The task is to find which of 11 films with (11-20) faces has an electron affinity of 5.01 eV, within 0.05 eV. The electron affinity is calculated for one candidate at a time with HSE03 in VASP. All calculations start from geometries relaxed with PBEsol. Earlier calculations provide the band gap for every candidate, as given in the following table.

| candidate | crystal structure | film | band gap (eV) |
|---|---|---|---|
| Cd2SeS(11-20) | – | 8 Å, Se at the surface | 2.60 |
| TiTl2F6(11-20) | P-3m1 | 11.8 Å | 4.71 |
| AgHF2(11-20) | R-3m | 7.4 Å | 3.60 |
| GaIn2AsP2(11-20) | P3m1 | 8.2 Å | 1.67 |
| Al3As2P(11-20) | P3m1 | 5.9 Å | 0.74 |
| Zn3BeSeS3(11-20) | P3m1 | 3.7 Å | 4.28 |
| Si2Ge(11-20) | P3m1 | 7.8 Å, H-capped | 1.69 |
| Ag6TeO6(11-20) | R-3 | 10.3 Å | 1.13 |
| SrCaAl4Si4(11-20) | – | 8 Å, Ca at the surface | 0.82 |
| AlInP2(11-20) | R3m | 10.0 Å | 1.52 |
| In3SbAs2(11-20) | P3m1 | 8.8 Å | 1.23 |

Among films with (11-20) faces, a larger band gap has in earlier results mostly gone with a smaller electron affinity, and the selection is made accordingly. The first calculation, for In3SbAs2(11-20), yielded 3.84 eV. Too low. Following the rule of thumb, Al3As2P(11-20) was chosen next for its smaller band gap of 0.74 eV, and it gave 5.03 eV. The result matches the target of 5.01 eV, so this is the crystal that was looked for. The search took two runs.